Question: which of 10 crystals of space group R3m has a minimum direct gap of 4.959 eV, within 0.200 eV? The minimum direct gap is calculated one candidate at a time with HSE06 in the unnamed plane-wave code. The calculations used structures previously relaxed with PBEsol.

Candidates with their known mean atomic mass:

```json
[
  {"candidate": "GaAlP2", "mean atomic mass (u)": 40},
  {"candidate": "MgPbTeSe", "mean atomic mass (u)": 110},
  {"candidate": "Ge4Te3Se", "mean atomic mass (u)": 94},
  {"candidate": "ScInCdO4", "mean atomic mass (u)": 48},
  {"candidate": "ZnCdO2", "mean atomic mass (u)": 52},
  {"candidate": "MgZn4S5", "mean atomic mass (u)": 45},
  {"candidate": "Si3SnO8", "mean atomic mass (u)": 28},
  {"candidate": "Ga4SbAsP2", "mean atomic mass (u)": 67},
  {"candidate": "Al2O3", "mean atomic mass (u)": 20},
  {"candidate": "GaInSbP", "mean atomic mass (u)": 84}
]
```

Among crystals of space group R3m, a higher mean atomic mass has mostly gone with a smaller minimum direct gap in earlier results. The search uses this to pick candidates.

Starting with ZnCdO2: 1.416 eV. To bring the value up, Al2O3 is chosen for its lower mean atomic mass (20 u). Result: 5.940 eV. Linear estimate: target near mean atomic mass 27 u. Si3SnO8, at 28 u, is closest among those left and gives 5.056 eV. This crystal matches the target within the tolerance, which ends the search after three runs.